Here the task was to find, among 9 crystals that contain aluminium, a crystal with an effective electron mass of 0.30 mₑ (tolerance 0.02 mₑ). We worked through them one by one with LDA calculations in PySCF. The structures we used had already been relaxed with PBE, a different method from the one used here. Here is the band gap for each candidate, as known from earlier calculations.

| candidate | band gap (eV) |
|---|---|
| Al4As3P (P-43m) | 1.410 |
| LaYAl2O6 (R32) | 4.568 |
| ScAlInN3 (P3m1) | 1.543 |
| Al4AsP3 (P-43m) | 1.302 |
| AlInCdTe4 (I-4) | 1.132 |
| Al4SbAs3 (P-43m) | 0.659 |
| AlGaPN (Pmc2_1) | 0.637 |
| ScAlGaN3 (P3m1) | 1.258 |
| Al4Sb3As (P-43m) | 0.675 |

We relied on a trend from earlier results for crystals that contain aluminium: a larger band gap mostly came with a larger effective electron mass.

We picked ScAlInN3 to start with, and it came out at 0.50 mₑ. Since the result was above the target, we moved to a smaller band gap and took AlInCdTe4 (1.132 eV), which gave 0.12 mₑ. Going by a straight line through the two latest results, we wanted a band gap near 1.327 eV. That pointed to Al4AsP3, with 1.302 eV, which gave 0.30 mₑ. So this was the crystal we had been looking for.